**Finding the pressure at which CoNiTe2 (P-3m1) reaches a target Fermi velocity**

The goal is a Fermi velocity of 3.3 ×10⁵ m/s for CoNiTe2 (P-3m1), within 0.1 ×10⁵ m/s, by adjusting the pressure. The runs below were done with PBE in FLEUR MaX-R8.1. Runs can be set up at 0, 5, 10 and 20 GPa, but not at any setting other than these.

A first run at 5 GPa comes out at 3.5 ×10⁵ m/s. Since the result is too high and a single run cannot tell the direction, I checked 10 GPa as well. The result there is 3.6 ×10⁵ m/s.

Drawing a straight line through the last two points puts the target near −5.0 GPa. I used 0 GPa, the closest available setting, and got 3.3 ×10⁵ m/s. That falls within the tolerance around the target, which ends the search.